I wanted to find the biaxial strain in the (001) plane at which BaMnSb2 (I4/mmm) had a density of states near the Fermi level of 0.835 states/eV per atom, to within 0.008 states/eV per atom, and ran PBE calculations in VASP to find it. Runs were possible at -2.4, -1.2, 0, +1.2 and +2.4 % and at no other settings.

Starting at 0 %, I got 0.786 states/eV per atom. The value was below the target, but a single run gave no direction, so I tried +2.4 % as well. That gave 0.679 states/eV per atom. From a linear estimate based on the last two runs, the target lay at about -1.1 %. I used -1.2 %, the nearest setting available, and got 0.799 states/eV per atom. The last two runs, joined by a straight line, pointed to about -2.3 %. The closest setting I could use was -2.4 %, and it gave 0.833 states/eV per atom. With that run inside the tolerance, the search was complete after four runs.